**Which thickness of a film with (010) faces gives TaVO5 (P2_1/m) the surface energy we want?**

For TaVO5 (P2_1/m), which thickness of a film with (010) faces gives a surface energy of 0.564 J/m², within 0.004 J/m²? I find out by running PET-MAD-S 1.6 calculations in UPET. For this exercise, runs are possible at 3.7, 5.6, 7.5 and 9.3 Å only.

My first run, at 7.5 Å, gives 0.585 J/m². I am above the target and do not yet know in which direction to go. At 9.3 Å I get 0.735 J/m². The result moved the wrong way, so I turn around and run at 5.6 Å. I get 0.574 J/m². I moved in the right direction but fell short, so the next run is at 3.7 Å, further on. It gives 0.563 J/m². That is close enough to 0.564 J/m², and the search ends.